Strain along [100] under uniaxial stress needed for a given volume per atom in AlIn6As7 (Cm)

Target for AlIn6As7 (Cm): volume per atom of 27.442 Å³, tolerance 0.010 Å³. The setting varied is strain along [100] under uniaxial stress. Calculations use r2SCAN in the unnamed code. The grid of settings is fixed at -1.6, -0.8, 0, +0.8 and +1.6 %, so every run has to use one of these.

Starting at 0 %: 27.584 Å³.
As stretching a crystal usually gives it more volume, a value that is too high calls for a step toward -1.6 %. That run gives 27.441 Å³.
Close enough to the target of 27.442 Å³. Search finished.
An interpolation puts exactly 27.442 Å³ at roughly -1.589 %.